**On the share of Hf replaced by Zr required for a given formation energy of Hf3N4 (Fd-3m)**

The question considered here is which share of Hf replaced by Zr gives Hf3N4 (Fd-3m) a formation energy of -1.673 eV/atom, to within 0.004 eV/atom. It is answered with revPBE calculations carried out in SIESTA. The set of settings at which calculations were possible is limited to 0, 33.3, 66.7, 83.3 and 100 %.

At 100 %, the initial run yields -1.641 eV/atom.

A value that is too high at an extreme setting leaves only one direction open. Accordingly, 83.3 % was examined next, and it gave -1.657 eV/atom.

Drawing a straight line through the two most recent results suggests about 67 %. The run is therefore made at 66.7 %, the nearest available setting, and yields -1.674 eV/atom.

Since this agrees with the target of -1.673 eV/atom to within the tolerance, the search concludes after three runs.